The aim here is to find, among 10 crystals of three elements, one with a minimum direct gap of 5.41 eV to within 0.10 eV. Each candidate is calculated in turn using HSE12s in VASP. Before these calculations, all structures were relaxed with r2SCAN.

We already know the mean atomic mass of each candidate, collected in the table below.

| candidate | mean atomic mass (u) |
|---|---|
| TaCu3Se4 (P-43m) | 86 |
| SrAg2S2 (P-3m1) | 73 |
| BaSnO3 (R-3) | 61 |
| SiPbP2 (I-42d) | 74 |
| CaSnO3 (R-3) | 41 |
| KNbO3 (R3m) | 36 |
| AlGaSe5 (I-4) | 70 |
| SrAg2Se2 (P-3m1) | 92 |
| SrAg2Te2 (P-3m1) | 112 |
| NaBO2 (I-42d) | 16 |

Looking at earlier results for crystals of three elements, a higher mean atomic mass usually comes with a smaller minimum direct gap. The search makes use of this.

Starting with TaCu3Se4, the calculation gives 1.86 eV.

The last result is too low, which points to a crystal with a lower mean atomic mass. For CaSnO3, with 41 u, we get 5.35 eV.

It therefore matches the target of 5.41 eV, and the search is complete.